### Finding the thickness of a film with (110) faces that gives Ti2AlGa (Pmmm) a prescribed mean nearest-neighbour distance

Calculations with r2SCAN in the unnamed plane-wave code are used to determine the thickness of a film with (110) faces at which the mean nearest-neighbour distance of Ti2AlGa (Pmmm) equals 2.7655 Å, within 0.0009 Å. Calculations can be carried out at the following settings only: 4.6, 6.9, 9.3 and 11.6 Å.

A starting value of 2.7521 Å is obtained at 6.9 Å. As the result lies too low and one run gives no direction, a second calculation is carried out at 9.3 Å. It yields 2.7660 Å. The result agrees with the target within the tolerance, so the search is stopped after two runs.